This entry searches 9 crystals that contain tantalum for a formation energy of -2.3938 eV/atom within 0.0900 eV/atom. Each candidate is calculated in turn with vdW-DF-C09 in SIESTA.

For each candidate, the volume per atom is known from earlier calculations:

\begin{tabular}{lrr}
\hline
candidate & structure & volume per atom (Å³) \\
\hline
Ba2TaBiO6 & P2\_1/c & 15.7 \\
TaNbP2 & P3m1 & 18.9 \\
TaNbW2Se8 & P-6m2 & 20.8 \\
TaTe4 & P4/mcc & 28.9 \\
Ta3Sn & Pm-3n & 18.4 \\
Ta3VS10 & Pm & 26.0 \\
TaNbW2S8 & P-6m2 & 18.0 \\
TaNbW2Te8 & P-6m2 & 25.5 \\
TaPt2SnSe8 & P2/m & 22.9 \\
\hline
\end{tabular}

In earlier results for crystals that contain tantalum, those whose volume per atom is larger mostly have a higher formation energy. The selection follows this rule, restricted to crystals that contain tantalum.

The search begins with TaNbP2, whose formation energy comes out at -0.1205 eV/atom.

The result exceeds the target. Next is Ba2TaBiO6, whose volume per atom is smaller at 15.7 Å³, and it gives -2.7183 eV/atom.

The last two results, joined by a straight line, point to a volume per atom of about 16.1 Å³. Of the remaining crystals, TaNbW2S8 (18.0 Å³) is nearest, with -1.2914 eV/atom.

The search did not find the wanted crystal. Its volume per atom should fall between 15.7 Å³ and 18.0 Å³, going by the rule followed and the results from three runs. No candidate left untried lies in that interval. The closest result was for Ba2TaBiO6, with -2.7183 eV/atom.